# Search among crystals of three elements for a crystal with a given formation energy

Candidates from 9 crystals of three elements are calculated one by one with HSE06 in VASP until one has a formation energy of -1.585 eV/atom within 0.080 eV/atom. Previously calculated volumes per atom of the candidates are given in the table below.

| candidate | structure | volume per atom (Å³) |
|---|---|---|
| GaAuS2 | R-3m | 20.201 |
| LaAuS2 | Pnnm | 25.747 |
| Al3GaRu2 | C2 | 13.678 |
| Sn2Bi2O7 | Fd-3m | 13.555 |
| LaAuO2 | Pnnm | 17.116 |
| CdSiO3 | R-3c | 9.171 |
| YGaO3 | cubic perovskite | 10.911 |
| BaSrPb4 | P2_1/m | 36.472 |
| HfCdO3 | R-3 | 13.136 |

For crystals of three elements, earlier results indicate that the formation energy is mostly higher where the volume per atom is larger. This guides the choice.

The search begins with HfCdO3, with a formation energy of -2.672 eV/atom. Too low. The next candidate has a larger volume per atom: LaAuS2, at 25.747 Å³, gives -1.553 eV/atom. It is thus the crystal sought, identified after two runs.